Locating a target effective hole mass among crystals of space group I-42m

The search concerns 11 crystals of space group I-42m, of which one with an effective hole mass of 0.210 mₑ (within 0.020 mₑ) is wanted. Each effective hole mass is calculated separately with LDA in GPAW.

Earlier calculations give the following values of the minimum direct gap for the candidates.

| candidate | minimum direct gap (eV) |
|---|---|
| Ga3InP4 | 1.32 |
| ScAl2BiO6 | 2.66 |
| Al3InP4 | 1.57 |
| Rb2AlInSe4 | 2.12 |
| In4AsP3 | 0.35 |
| InB3P4 | 0.57 |
| AlGa3P4 | 1.50 |
| Li2ZnSnS4 | 1.71 |
| Al4GeSb2Se | 0.69 |
| Li2CdSnS4 | 1.80 |
| Ga3AlAs4 | 0.82 |

It is known from earlier results for crystals of space group I-42m that the effective hole mass is mostly larger when the minimum direct gap is larger. The search is directed accordingly.

As the first candidate, Ga3AlAs4 is calculated, and its effective hole mass comes out as 0.118 mₑ. The result falls short of the target, and a candidate with a larger minimum direct gap is therefore chosen, namely Ga3InP4 (1.32 eV). It yields 0.198 mₑ. The target value of 0.210 mₑ is reached with this crystal, after two runs in total.